This search determines the biaxial strain in the (001) plane that gives Ge3Sn3N8 (Pm) a volume per atom of 14.565 Å³ within 0.030 Å³. Each run is a PET-MAD-S 1.6 calculation in UPET. No runs can be made at settings other than 0, +1, +2 and +3 %.

At +2 %, the first calculation gives 14.723 Å³.

The value so far is too high. Since stretching a crystal usually gives it more volume, the next setting is +1 %, which gives 14.553 Å³. With this result the target of 14.565 Å³ is met within the tolerance, after two runs in total.